Which shear strain between [110] and [001] gives TiN (rock salt) a Fermi velocity of 6.892 ×10⁵ m/s, within 0.006 ×10⁵ m/s? This is determined with PBE in VASP. No settings other than 0, +1.8, +3.6 and +5.4 % are available for runs.

Starting at 0 % gives 7.005 ×10⁵ m/s. Run one, at the limit of the range, gave too high a value, which leaves the settings on one side. Of these, +3.6 % is next and yields 6.925 ×10⁵ m/s.

Taking the last two runs as a straight line, the target falls at about +5.1 %. The closest setting available, +5.4 %, yields 6.893 ×10⁵ m/s. The result is within the tolerance, and the search stops.